We search 13 crystals of space group Imm2 for an effective hole mass of 1.84 mₑ within 0.07 mₑ, calculating each candidate separately with mBJ in VASP. We take the crystal structures from relaxations carried out with r2SCAN. The following table lists the band gap for each candidate, taken from earlier calculations.

```
candidate   band gap (eV)
Ga2InSb3            0.511
Zn2HgSe2S           1.611
AlIn2Sb3            0.824
Cd2HgSeS2           1.513
Na2Bi2S3O           0.629
Zn2CdHg2S5          1.856
LaYAl2O6            4.963
MgZn2Te3            2.660
HfSi2SnO8           4.731
AlIn2P3             2.199
AlIn2As3            1.183
Al2GaSb2As          1.147
Al2InSb3            1.405
```

In earlier results, crystals of space group Imm2 whose band gap is larger mostly show an effective hole mass that is larger. The choice of candidates relies on this.

The first candidate is Al2GaSb2As, with an effective hole mass of 0.21 mₑ. Too low, so we choose LaYAl2O6, whose band gap is larger at 4.963 eV. Its result is 1.80 mₑ. With this result inside the tolerance, the search is complete.